At what strain along [1-100] under uniaxial stress does the volume per atom of ZrHfCrN3 (P3m1) reach 10.50 Å³, within 0.01 Å³? Calculations with PBEsol in VASP were used to find out. Bear in mind that we can only look at -0.75, 0, +0.75 and +1.5 %, since those are the settings for which runs can be done here.

A first calculation at 0 % yields 10.47 Å³. The value so far is too low. Since stretching a crystal usually gives it more volume, the next setting to try is +0.75 %, which gives 10.50 Å³. The search is finished: the result lies within the tolerance, reached in two runs.